## Search among films with (10-10) faces for a given electron affinity

The question is which of 14 films with (10-10) faces reaches an electron affinity of 3.62 eV, within 0.10 eV. Each candidate is calculated in turn, with PBEsol in GPAW.

Table: band gap for each candidate, from earlier calculations.

```
candidate          crystal structure    film  band gap (eV)
NaLi2H3(10-10)                 P-3m1   7.9 Å          2.105
ZnHgSe2(10-10)                P6_3mc   3.6 Å          0.976
MgSe(10-10)                 wurtzite   7.3 Å          2.732
CsCdBr3(10-10)              P6_3/mmc   6.6 Å          3.233
Rb2LiRhCl6(10-10)              P-3m1  17.9 Å          1.628
GaInS3(10-10)                    R32   3.7 Å          1.861
AlIn5N6(10-10)                  P31m  15.6 Å          0.512
Ga6SbAs5(10-10)                 P31m  12.1 Å          0.979
AlAs(10-10)                 wurtzite  17.4 Å          1.466
Sc2GaInO6(10-10)               P-3m1   8.7 Å          2.026
LiGaS2(10-10)                  P-3m1  18.3 Å          1.320
LiSbTe2(10-10)                 P-3m1  11.1 Å          0.747
MgZn5O6(10-10)                  P31m   4.9 Å          1.917
CuI(10-10)                  wurtzite  14.5 Å          1.435
```

For films with (10-10) faces, earlier results link band gap and electron affinity. A larger band gap mostly comes with a smaller electron affinity. The choice below follows this.

AlIn5N6(10-10) is calculated first. The electron affinity is 4.88 eV. This is too high. The next choice is AlAs(10-10), whose band gap is larger, at 1.466 eV. It gives 3.88 eV. A straight line through the last two results puts the target at a band gap of about 1.714 eV. Of the candidates left, Rb2LiRhCl6(10-10) comes nearest with 1.628 eV, and it gives 3.56 eV. The result is within the tolerance. This crystal is the answer. The search took three runs.